### Finding the biaxial strain in the (0001) plane that gives Sc4InN5 (R-3m) the wanted strain normal to the plane

Here we search for the biaxial strain in the (0001) plane that gives Sc4InN5 (R-3m) a strain normal to the plane of −0.509 %, within 0.100 %. Each run is a calculation with MACE-MPA-0 in MACE. The available settings are -2, -1, +1 and +2 %, and runs can only be done at these values.

For a start, we try +2 %, which gives −0.974 %.

The value so far is too low. Since a crystal that is stretched in a plane usually gets thinner across it, the next run uses −1 %, and it gives 0.493 %.

A linear estimate based on the last two runs points to about +1.0 %. At +1 %, the nearest available setting, the result is −0.485 %.

This result is within the tolerance, and we are done after three runs.